This brief looks among 14 crystals that contain magnesium for one with an elastic constant C33 of 96 GPa, with a tolerance of 9 GPa. Runs use SevenNet-0 in SevenNet, one candidate at a time.

I start from the formation energies of the candidates, which earlier calculations provide:

```
candidate          formation energy (eV/atom)
Mg4Ta2Se9 (P-3c1)                       -0.91
MgZn5Te6 (R3)                           -0.56
MgBi2O6 (P-42_1m)                       -1.19
MgZn2GeO4 (P-42m)                       -1.53
Mg2Ag (I4/mmm)                          -0.16
Mg4SiGeO8 (P3m1)                        -2.55
Mg2Sc3GaO8 (R-3m)                       -3.01
MgGeO3 (R32)                            -2.10
Mg2ZrGeO6 (R3)                          -2.59
MgZn3Se4 (R3m)                          -0.85
MgO (wurtzite)                          -2.65
MgTiO3 (R-3c)                           -2.88
Mg2TiSiO6 (R3)                          -2.83
MgMn5Se3S3 (P3m1)                       -0.59
```

For crystals that contain magnesium, earlier results show formation energy and elastic constant C33 mostly moving in opposite directions: a higher formation energy usually means a lower elastic constant C33. I pick candidates accordingly.

My first run is for Mg2Ag. The elastic constant C33 is 58 GPa. The result is below the target. Next is MgMn5Se3S3, whose formation energy is lower at -0.59 eV/atom. It gives 82 GPa. Fitting a straight line to the last two results gives a formation energy of about -0.84 eV/atom. The nearest candidate left is MgZn3Se4, at -0.85 eV/atom, which gives 99 GPa. This is the crystal I was looking for, so the search ends here.